Using SevenNet-0 in SevenNet 0.13.0, I searched for the biaxial strain in the (10-10) plane at which the mean nearest-neighbour distance of SiO2 (P6_222) equals 1.618 Å, within a tolerance of 0.001 Å. Please keep in mind that the runs are restricted to -1.2, 0, +1.2 and +2.4 %.

The starting point was 0 %, where the result was 1.623 Å. It is known that stretching a crystal usually moves its atoms apart. As the value was too high, the next run used −1.2 %, and the result was 1.618 Å. With this result the target is met within the tolerance, after two runs.